# Screening crystals that contain magnesium for a wanted value of the band gap

Which of 14 crystals that contain magnesium has a band gap of 1.808 eV, within 0.090 eV? The band gap is calculated for one candidate at a time with PBE in GPAW 26.7.0.

The following values of formation energy come from earlier calculations on the candidates.

<table>
<tr><th>candidate</th><th>structure</th><th>formation energy (eV/atom)</th></tr>
<tr><td>MgCd2HgTe4</td><td>Cm</td><td>-0.50</td></tr>
<tr><td>MgIn2Se4</td><td>spinel</td><td>-0.72</td></tr>
<tr><td>MgSiP2</td><td>P3m1</td><td>-0.24</td></tr>
<tr><td>MgCuPCl</td><td>P4/mmm</td><td>-0.39</td></tr>
<tr><td>MgGeN2</td><td>P2_1/c</td><td>-0.49</td></tr>
<tr><td>MgZn2CdTe2Se2</td><td>Cmm2</td><td>-0.67</td></tr>
<tr><td>Mg3Zn3Cd2O8</td><td>P3m1</td><td>-1.73</td></tr>
<tr><td>CaMgF4</td><td>Pmn2_1</td><td>-3.58</td></tr>
<tr><td>Mg2CdTe2Se</td><td>P3m1</td><td>-0.84</td></tr>
<tr><td>Mg3GeO4</td><td>Cmmm</td><td>-2.09</td></tr>
<tr><td>MgCd3Te4</td><td>Cm</td><td>-0.56</td></tr>
<tr><td>MgZn2CdS4</td><td>P3m1</td><td>-0.91</td></tr>
<tr><td>MgZnSe2</td><td>Cm</td><td>-0.97</td></tr>
<tr><td>Mg3Sn2PbSe3S3</td><td>Cm</td><td>-0.84</td></tr>
</table>

Earlier results for crystals that contain magnesium show that those with a higher formation energy mostly have a smaller band gap. This guides the choice of the next candidate.

The first candidate is MgCuPCl, with a band gap of 0.000 eV. The value is too low. We move to a lower formation energy and take MgZnSe2 (-0.97 eV/atom), which gives 1.747 eV. The result matches the target of 1.808 eV within the tolerance, and this crystal is the one sought. The search ends after two runs.